For Ge2Sn2TeSe3 (P4/mmm), the question is which pressure gives a lattice parameter a of 5.91 Å, with a tolerance of 0.01 Å. The runs use r2SCAN in VASP. Calculations are available only at 0, 0.5, 1 and 2 GPa.

The calculation at 2 GPa, the first in the series, gives 5.85 Å. So far the value is too low. It is known that pressure usually shortens the lattice parameters, and this points to 0.5 GPa as the next setting. The calculation there gives 5.89 Å. The last two runs, joined by a straight line, point to about -0.25 GPa. The nearest setting on offer is 0 GPa. It gives 5.91 Å. This meets the target of 5.91 Å within the tolerance, which ends the search.

The table below lists all of these runs in the order in which they were made.

| pressure (GPa) | a (Å) |
|---|---|
| 2 | 5.85 |
| 0.5 | 5.89 |
| 0 | 5.91 |